### Selecting among crystals of space group P4/mmm by mean nearest-neighbour distance

Goal: a mean nearest-neighbour distance of 2.060 Å, within 0.030 Å, among 12 crystals of space group P4/mmm. Candidates are run singly with optB88-vdW in SIESTA.

Mean atomic mass is already known for each candidate:

| candidate | mean atomic mass (u) |
|---|---|
| SrSn2PbO6 | 62.8 |
| MgZnO2 | 30.4 |
| NaPb | 115.1 |
| MnGa | 62.3 |
| SrZr2PbO6 | 57.3 |
| Li4SO | 12.6 |
| ZrTaC2 | 74.0 |
| La2PN | 80.7 |
| Li5AgSO2 | 23.0 |
| Mg2ZnCdO4 | 36.3 |
| SrHf2PbO6 | 74.8 |
| SrTi2PbO6 | 48.7 |

Earlier results for crystals of space group P4/mmm mostly pair a higher mean atomic mass with a larger mean nearest-neighbour distance. The next candidate is chosen on that basis.

Starting with La2PN, the calculated mean nearest-neighbour distance is 2.867 Å. The result is above target. Next is Li5AgSO2, with a lower mean atomic mass of 23.0 u, giving 2.049 Å. The result lies within the tolerance, so the search stops at this crystal.